Which of these 12 crystals of space group P-42m that contain nitrogen comes to a density of 5.372 g/cm³, within 0.090 g/cm³? Each is calculated in turn with PET-OMAD-S using UPET.

The table below gives the known mean atomic mass of every candidate.

| candidate | mean atomic mass (u) |
|---|---|
| Ga4AsPN2 | 51.60 |
| AlGa6InN8 | 42.01 |
| KNaCu2Mo2N4 | 43.71 |
| YAl2InN4 | 39.21 |
| Al2GaInN4 | 36.82 |
| Sc6AlInN8 | 32.72 |
| Al4AsPN2 | 30.23 |
| In4AsPN2 | 74.15 |
| B4AsPN2 | 22.14 |
| ScAlGa2N4 | 33.43 |
| ScAl2GaN4 | 28.08 |
| Al6GaBN8 | 22.16 |

Among crystals of space group P-42m that contain nitrogen, a higher mean atomic mass has mostly gone with a higher density in earlier results, and the search uses this.

Starting with Al6GaBN8, we obtain a density of 3.699 g/cm³.

The last value is too low. A higher mean atomic mass points to Ga4AsPN2, at 51.60 u, which gives 5.398 g/cm³.

The search stops here, since this crystal meets the requirement. It took two runs.